Among 10 crystals of space group I-4m2, which one reaches a volume per atom of 19.90 Å³, within 0.50 Å³? Calculations with LDA in CP2K 2026.2 go through them one at a time. For every candidate, the mean atomic mass is known in advance, as the table shows.

\begin{tabular}{lr}
\hline
candidate & mean atomic mass (u) \\
\hline
GaIn2AsP2 & 73 \\
GaIn2As3 & 87 \\
MgGaCu2 & 55 \\
Si4Ge5Sn & 59 \\
Ge5Pb & 95 \\
Si2Ge & 43 \\
Hg3Pb2Se5 & 141 \\
Hg3Pb2S5 & 118 \\
Al2GaP3 & 36 \\
Hg3Pb2Te5 & 165 \\
\hline
\end{tabular}

The choice is guided by a trend seen earlier for crystals of space group I-4m2: those with a higher mean atomic mass tend to have a larger volume per atom.

The search opens with Hg3Pb2S5, and the result is 27.77 Å³. Above target. Next is GaIn2AsP2, chosen for its lower mean atomic mass (73 u), and it gives 23.92 Å³. The result is above the target. Moving to a lower mean atomic mass, we try Si2Ge (43 u), which gives 20.24 Å³. That matches 19.90 Å³ closely enough, so this crystal is the one.